For Ba2Al4AsP3 (P2_1), the volume per atom should reach 24.907 Å³, within 0.005 Å³. The task is to find the strain along [100] under uniaxial stress at which this happens. Each run is a PBE calculation in the unnamed plane-wave code. Runs are possible only at the following settings: -1.5, -1, -0.5 and 0 %.

At 0 %, the first run gives 24.945 Å³.

So far the result is too high. Since stretching a crystal usually gives it more volume, the next setting should be -0.5 %. The run with -0.5 % gives 24.910 Å³. This value is close enough to 24.907 Å³. No further runs are needed.